# Setting the mean nearest-neighbour distance of AlInSbP (Pmm2) through the pressure

The aim here is to find the pressure at which AlInSbP (Pmm2) has a mean nearest-neighbour distance of 2.516 Å, within 0.001 Å, using r2SCAN calculations in VASP 6.6.1. Calculations can be carried out only at 0, 0.5, 1 and 2 GPa, so any answer is restricted to these settings.

We start at 0 GPa, which gives 2.530 Å. At this point the result is too high. It is known that pressure usually brings the atoms closer together, so the search moves to 1 GPa, obtaining 2.516 Å. This lies within the tolerance, so the search ends.